The question is this. At which share of La replaced by Y does the mean nearest-neighbour distance of LaTeO (Cmce) reach 2.510 Å, within 0.005 Å? Calculations with PBEsol in VASP will answer it. Runs are possible at 0, 25, 50, 75 and 100 %, and at no other setting.

We begin at 50 %. The result is 2.492 Å. This is too low. One run does not show which way to go. A second run is therefore made at 100 %. It gives 2.458 Å. A straight line through the two latest results suggests about 24 %. Since 25 % is the nearest setting, we run there. It gives 2.507 Å. This is within the tolerance. No further run is needed.